Using the chgnet package with CHGNet 0.3.0, I searched for the biaxial strain in the (0001) plane at which the density of AlAgS2 (P6_3/mmc) comes to 4.14 g/cm³, within 0.01 g/cm³. The runs are limited to the following settings: 0, +1, +2 and +3 %.

At +3 % the result is 3.93 g/cm³.

The value so far is too low. Since stretching a crystal usually lowers its density, the next run goes to +1 %, which gives 4.06 g/cm³.

A straight line through the last two runs reaches the target at about -0.2 %. The nearest available setting is 0 %, which gives 4.14 g/cm³.

Good enough. The search ends here, after three runs in total.